### Reaching a set lattice parameter c in LaSc2AlO6 (R3) by changing the pressure

Target: a lattice parameter c of 14.3110 Å for LaSc2AlO6 (R3), with a tolerance of 0.0200 Å. We vary the pressure and calculate each case with PBE in Quantum ESPRESSO. Only 0, 3, 6, 9 and 12 GPa are possible settings for a run here.

We start at 0 GPa and get 14.4383 Å.

The current value is too high, and pressure usually shortens the lattice parameters. So the next run uses 3 GPa. The result is 14.3201 Å. The result matches 14.3110 Å within the tolerance, which ends the search after two runs.